This section shows how to search a set of 9 crystals of three elements for an effective hole mass of 0.348 mₑ, within 0.030 mₑ. The effective hole mass of each candidate is calculated in turn with LDA (VWN) in FLEUR. The crystal structures used here had previously been relaxed with PBE+D3(BJ).

For each candidate, the band gap is known from earlier calculations and is shown below.

```
candidate  structure  band gap (eV)
MoSeS         P6_3mc           0.61
Be2PI           P3m1           1.42
PtSnS4          P3m1           0.55
InSbSe3          R3m           0.31
AsPI6             R3           1.80
Ga4Te3S         P3m1           0.35
GaInS2           R3m           0.70
ZrIN            Pmmn           1.13
CaClF           P3m1           4.46
```

It helps to know a trend seen in earlier results for crystals of three elements: a larger band gap usually comes with a larger effective hole mass. We rely on this trend when picking candidates.

1. We begin with GaInS2. Its effective hole mass comes out as 0.250 mₑ.
2. We are below the target, so we look for a larger band gap. The choice falls on ZrIN, with 1.13 eV, which gives 0.361 mₑ.

This crystal meets the target within the tolerance, which concludes the search.